This section asks one question. What pressure gives CuRh (Cmmm) a lattice parameter a of 2.672 Å, within 0.001 Å? Runs with r2SCAN in VASP settle it. The available settings are 0, 3, 6 and 12 GPa. No others can be used.

A first run at 0 GPa gives 2.687 Å. A value that is too high calls for a change of setting. Since pressure usually shortens the lattice parameters, the change went toward 6 GPa. This gave 2.672 Å. This is within the tolerance, and the search ends.